**Target volume per atom of AlGa4As5 (I-4) and the corresponding biaxial strain in the (001) plane**

For AlGa4As5 (I-4), the biaxial strain in the (001) plane that brings the volume per atom to 22.44 Å³ within 0.03 Å³ was sought through calculations with PBEsol in GPAW. Results can be obtained at -2.4, -1.6, -0.8 and 0 %, and at no other settings.

At 0 %, the first calculation yielded 23.02 Å³. Because stretching a crystal usually gives it more volume, a value that is too high indicates on which side the next setting should lie. Accordingly, −0.8 % was tried, with a result of 22.82 Å³. A linear estimate from the last two runs places the target near −2.32 %. The run was made at −2.4 %, the closest setting available, and gave 22.42 Å³. This meets the target of 22.44 Å³: at −2.4 %, 22.42 Å³ is obtained. The search required three runs.